Target minimum direct gap of NiF2 (P4_2/mnm) and the biaxial strain in the (001) plane that yields it

The aim is to find the biaxial strain in the (001) plane that brings the minimum direct gap of NiF2 (P4_2/mnm) to 1.144 eV, within 0.004 eV. We answer this with PBEsol in GPAW. The available settings are limited to -1.6, -0.8, 0, +0.8 and +1.6 %.

A first run at −1.6 % gives a value of 1.187 eV. Since the first run starts from the edge of the range and gives too high a value, the search can only move one way. The run with −0.8 % follows and gives 1.167 eV.

A straight line through the last two runs reaches the target at about +0.12 %. The nearest available setting is 0 %, which gives 1.147 eV. This lies within the tolerance of the target, and the search ends here.